We seek the pressure for which the calculated volume per atom of YIn3 (Cu3Au type) equals 22.54 Å³ within 0.10 Å³. All runs use PBEsol in the unnamed code. Runs can be carried out at 0, 2, 4, 6 and 8 GPa, and at no other setting.

The first run, at 0 GPa, gives 23.79 Å³. Result so far: too high. Physical basis for the next step: pressure lowers the volume per atom. Next setting: 4 GPa, giving 22.52 Å³. This is within the tolerance, so the search ends.